The question here is which of 13 crystals that contain tantalum has a density of 8.3 g/cm³ to within 0.3 g/cm³. We calculate the density candidate by candidate with SOGGA, using VASP 6.6.1.

The table below gives the mean atomic mass of each candidate, which is known beforehand.

```
candidate	structure	mean atomic mass (u)
TaAgO3	cubic perovskite	67
TaNb3	Fm-3m	115
TaSi2	Fddd	79
ZrTa3C4	Cmmm	85
RbTaO3	cubic perovskite	63
TaPt5	C2/m	193
TiTaSi4	P2/c	57
TaNbC2	P-6	74
TiTaSi4	F222	57
TaInO4	P2/c	60
Ta3B2	P4/mbm	113
ZrTaC2	P-6	74
LaTaO4	P2/c	64
```

Earlier results for crystals that contain tantalum show that those with a higher mean atomic mass mostly have a higher density, and we use this to guide the choice among them.

First in line is TaSi2. Its density is 9.2 g/cm³. Being above the target, this calls for a candidate with a lower mean atomic mass. TaAgO3, at 67 u, gives 9.1 g/cm³. The result exceeds the target, which points to a lower mean atomic mass. We therefore take TaInO4 (60 u) and obtain 8.3 g/cm³. This is close enough to 8.3 g/cm³ to satisfy the tolerance, and we take this crystal as the result.